Which biaxial strain in the (001) plane brings the mean nearest-neighbour distance of FeS2 (Pnnm) to 2.220 Å, give or take 0.003 Å? Runs with PET-OMAD-S in UPET settle it. The available runs cover -2, -1, 0, +1 and +2 % and nothing in between.

The first run, at 0 %, gives 2.193 Å.

The value so far is too low. Since stretching a crystal usually moves its atoms apart, the next setting to try is +2 %, which gives 2.220 Å.

With the target reached within the tolerance, no further runs are needed. In total the search took two runs.